Pressure as a route to a target Drude plasma energy in Cu (fcc)

For Cu (fcc), the aim is a Drude plasma energy of 9.15 eV, within 0.01 eV, and the pressure needed for it is sought through calculations with PBE in SIESTA 5.4.2. Runs could be performed at 0, 1.5, 3 and 4.5 GPa and at no other settings.

A first calculation at 0 GPa gives 9.09 eV. With the first run placed at the extreme end of the range and its result too low, the search could only move in one direction. 3 GPa was therefore tried next, giving 9.15 eV. Since this is within the tolerance of the target value, the search was complete after two runs.